Finding the biaxial strain in the (001) plane that gives WSnO5 (Pmc2_1) a target minimum direct gap

At which biaxial strain in the (001) plane does the minimum direct gap of WSnO5 (Pmc2_1) reach 0.901 eV, within 0.030 eV? Answered by PBEsol calculations in VASP 6.6.1. The settings are limited to -1.5, -0.75, 0, +0.75 and +1.5 %.

Start at -1.5 %, giving 1.093 eV. Too high at the first run, which used the outermost setting. The next run therefore uses 0 % and gives 0.745 eV.

A straight line through the last two results points to about -0.67 %. -0.75 % is the nearest setting and gives 0.913 eV. This is within tolerance, and the search ends after three runs.

The runs are collected in the table below, earliest first.

```
strain (%),minimum direct gap (eV)
-1.5,1.093
0,0.745
-0.75,0.913
```